For GaBPN (P3m1), the question is which biaxial strain in the (0001) plane gives a minimum direct gap of 0.377 eV within 0.010 eV. Each run is a PBE calculation in CP2K 2026.2. Calculations are available only at 0, +1.2, +2.4 and +3.6 %.

The first run, at 0 %, gives 0.441 eV. Because the first run, at the end of the range, gave too high a value, all remaining candidates lie on one side. The next is +1.2 %, with a result of 0.381 eV. This satisfies the tolerance. No more settings are tried.